## Selection among crystals of four elements of a crystal with a prescribed transverse speed of sound

The following question is considered: which of 14 crystals of four elements has a transverse speed of sound of 3.834 km/s, within 0.100 km/s? The transverse speed of sound is obtained with MACE-MPA-0 in MACE, one candidate after another.

From earlier calculations, the volume per atom is known for each of the candidates. The table below gives these values.

\begin{tabular}{lrr}
\hline
candidate & structure & volume per atom (Å³) \\
\hline
LiCuPt2O6 & R32 & 10.52 \\
Hf2TiNbO8 & Cmmm & 12.19 \\
Sc3Ga2InN6 & Cm & 11.08 \\
Ti3Nb3C2N4 & P3m1 & 10.38 \\
Cs2TaNbO6 & P4/mmm & 14.44 \\
Mg4ZrSiO8 & C2/m & 11.14 \\
BaZn3Pb2O6 & C2 & 16.73 \\
SnPb4Se2S3 & I4/mmm & 28.09 \\
Zn6Te2SeS3 & Pmm2 & 23.77 \\
MnFe2Ni6Pd3 & Pmm2 & 12.57 \\
Mn3CoIr2Ge6 & Cmmm & 15.57 \\
AlIn2AsP2 & I-4m2 & 25.32 \\
In2Ag2Te3Se & Fmm2 & 33.49 \\
MgCd2CoO4 & Cm & 14.55 \\
\hline
\end{tabular}

In earlier results for crystals of four elements, the transverse speed of sound mostly falls as the volume per atom rises, a larger volume per atom going with a lower transverse speed of sound. This trend guides the selection.

A value of 2.095 km/s results for MgCd2CoO4, the first candidate. The value is too low. The next candidate is therefore Ti3Nb3C2N4, whose volume per atom is smaller, at 10.38 Å³, and for which 4.544 km/s is obtained. A straight line through the last two points meets the target at a volume per atom of about 11.59 Å³. The candidate nearest to this among those left is Mg4ZrSiO8 (11.14 Å³), which gives 4.496 km/s. The value is too high. The next candidate is therefore Cs2TaNbO6, whose volume per atom is larger, at 14.44 Å³, and for which 3.810 km/s is obtained. Since this value lies within the tolerance, the crystal is identified as the one that was sought, four runs having been made in all.